The search covers 12 crystals that contain hafnium for a shear modulus of 58.9 GPa, within 5.0 GPa. Each candidate is run separately with PET-OMat-S in UPET 0.3.1. Earlier calculations already provide the formation energies of the candidates, shown here:

```
candidate   structure  formation energy (eV/atom)
Hf2AlAsTe2      P-4m2                      -0.692
ZrHf2VN4         Cmmm                      -1.587
Hf2TiCN2        P-3m1                      -1.532
HfTaFe4        P6_3mc                      -0.248
Hf2MoC3        P6_3mc                      -0.140
HfTaN              Pm                      -1.128
ScHfMn4         F-43m                      -0.231
Hf3P4           I-43d                      -0.998
Hf5NbC3          P31m                      -0.658
Hf2TaNb2C5       C2/m                      -0.771
HfVGa4           Pmmm                      -0.133
Zr3HfTi2N6         Cm                      -1.769
```

Earlier results for crystals that contain hafnium show that a higher formation energy mostly goes with a lower shear modulus, which guides the choice. First candidate: Zr3HfTi2N6, with a shear modulus of 134.8 GPa. To come down, the next choice is Hf3P4, whose formation energy of -0.998 eV/atom is higher. It gives 61.1 GPa. This crystal is the one the search was looking for.